**Screening crystals of four elements by effective electron mass**

Among 13 crystals of four elements, we looked for one with an effective electron mass of 0.422 mₑ, allowing 0.020 mₑ, and evaluated the candidates one by one with PBE+D3(BJ) in CP2K 2026.2.

The minimum direct gap of every candidate is available from earlier calculations and is collected here.

| candidate | minimum direct gap (eV) |
|---|---|
| GaInCdO4 (R3m) | 0.595 |
| SrCuBiO3 (Cmcm) | 1.537 |
| Ca4SbPO (I4mm) | 1.313 |
| AlGa2InS6 (R3) | 1.087 |
| Cd3HgSe2S2 (Pmm2) | 0.306 |
| Al4Sb2AsP (Cm) | 0.450 |
| BaSrCl2F2 (Imma) | 5.649 |
| K4SrSe2F2 (P4/mmm) | 1.225 |
| Al5SbAs2P2 (R3m) | 0.753 |
| MgZn2Cd2Te5 (R3m) | 0.781 |
| Na4SrSe2F2 (P4/mmm) | 1.446 |
| ZnCdSeS (Pmm2) | 0.941 |
| AlAuBr2Cl2 (Cm) | 1.288 |

Among crystals of four elements, a larger minimum direct gap has mostly gone with a larger effective electron mass in earlier results, and this guides which candidate to try.

A first calculation for GaInCdO4 yields an effective electron mass of 0.135 mₑ.

The result is under the target, so the next choice was SrCuBiO3, with its larger minimum direct gap of 1.537 eV. It gives 0.789 mₑ.

A straight line through the last two results puts the target at a minimum direct gap of about 1.008 eV. Of the remaining candidates, ZnCdSeS (0.941 eV) comes nearest, and it gives 0.105 mₑ.

A linear estimate from the last two results points to a minimum direct gap of about 1.217 eV. Among those left, K4SrSe2F2 (1.225 eV) is closest, with a result of 0.429 mₑ.

The target, 0.422 mₑ, is thus matched within the tolerance, and the search ends with this crystal after four runs.